**The pressure at which CaMgTe2Se8 (I-4) attains a prescribed lattice parameter c**

The pressure is varied until the lattice parameter c of CaMgTe2Se8 (I-4) lies within 0.0500 Å of 15.3216 Å. The lattice parameter c is obtained with PET-MAD-S 1.6 in UPET. Only the settings 0, 2, 4 and 8 GPa are available for calculation.

Starting at 8 GPa, the result is 14.7073 Å. The last result was too low. The relevant physical fact is that pressure usually shortens the lattice parameters. Accordingly, 4 GPa was chosen next. This run gave 15.1075 Å.

The last two runs, joined by a straight line, point to about 1.9 GPa. The closest available setting, 2 GPa, gives 15.3459 Å. The target is met within the tolerance. The search ends with this run.

All runs described above are collected in the following table in chronological order.

| pressure (GPa) | c (Å) |
|---|---|
| 8 | 14.7073 |
| 4 | 15.1075 |
| 2 | 15.3459 |